Searching over the biaxial strain in the (0001) plane to reach a target band gap for LiHF2 (R-3m)

For LiHF2 (R-3m), we looked for the biaxial strain in the (0001) plane at which the band gap was 8.01 eV, give or take 0.01 eV. We ran PBE in VASP 6.6.1 at one setting after another. We restricted ourselves to -2, -1, 0, +1 and +2 %, because no calculations could be carried out at any other setting.

We began with a run at 0 %, which gave 8.08 eV. That was too high. To learn which way the value changed, we ran a second calculation at −1 %, which gave 8.14 eV. From the last two points, a straight line gave about +1.2 % for the target. The nearest available setting was +1 %. It gave 8.01 eV. This met the target of 8.01 eV within the tolerance, so we stopped.